# TaAl3 (I4/mmm): locating a target volume per atom as a function of biaxial strain in the (001) plane

The biaxial strain in the (001) plane required for the volume per atom of TaAl3 (I4/mmm) to reach 15.269 Å³, within a tolerance of 0.040 Å³, is located by a series of HISS+SOC runs in the unnamed plane-wave code. The accessible settings were limited to -1, 0, +1 and +2 %, and no intermediate values were considered.

An initial run at 0 % yields 15.533 Å³. -1 % was tried next, because the value so far was too high and stretching a crystal usually gives it more volume. It gave 15.279 Å³. The result falls within the tolerance, and the search was terminated at this point.